# La4Zr3O12 (R-3): adjusting shear strain between [11-20] and [0001] to reach a wanted band gap

For La4Zr3O12 (R-3), we look for the shear strain between [11-20] and [0001] that brings the band gap to 3.885 eV, allowing a tolerance of 0.004 eV. Each run is a calculation with PBEsol in VASP 6.6.1. It is worth stating the constraint explicitly: the only settings available for runs are 0, +1.5, +3 and +4.5 %.

We begin at 0 % and obtain 3.938 eV.

With the first run at one end of the range and its value too high, there is only one direction left to search. +1.5 % comes next and yields 3.919 eV.

Treating the last two runs as lying on a straight line, the target falls at about +4.2 %. At +4.5 %, the nearest available setting, we find 3.850 eV.

The straight line through the two most recent results crosses the target close to +3.0 %. So we run at +3 %, the nearest setting, and get 3.886 eV.

With this the target of 3.885 eV is reached within the tolerance, and the search ends after four runs.